For GeSnO4 (Cmmm), the biaxial strain in the (010) plane was sought at which the maximum zone-centre phonon frequency without LO shift equals 919.5 cm⁻¹ to within 6.0 cm⁻¹, using LAMMPS 22 Jul 2025 with rigid-ion Morse. Runs can be carried out at -3, -1.5, 0, +1.5 and +3 % and at no other settings.

The first run, at +3 %, gave 873.1 cm⁻¹. A value that was too low was obtained with the first run, which used an extreme setting. Settings on one side only are left to be tried. +1.5 % was run next and yielded 891.8 cm⁻¹. The change was in the right direction but insufficient, and -1.5 % was therefore tried next, yielding 950.8 cm⁻¹. From a straight line through the last two points, the target is expected at approximately +0.1 %, so the nearest available setting, 0 %, was used next, giving 917.4 cm⁻¹. The target of 919.5 cm⁻¹ is thereby met within the tolerance, and the search was stopped.